**Adjusting the pressure until SrZr2PbO6 (P4/mmm) has the wanted volume per atom**

You want to know what pressure brings the volume per atom of SrZr2PbO6 (P4/mmm) to 13.62 Å³, give or take 0.05 Å³. I find out with PET-OMat-S in UPET. The available runs cover 0, 3, 6, 9 and 12 GPa, with nothing in between.

The first run, at 3 GPa, gives 14.34 Å³. So far the value comes out too high. I choose 9 GPa next because pressure lowers the volume per atom, and it gives 13.86 Å³. A straight line through the last two runs reaches the target at about 12.0 GPa. The nearest setting available is 12 GPa, and it gives 13.65 Å³. This meets the target 13.62 Å³ within the tolerance, so no further runs are needed.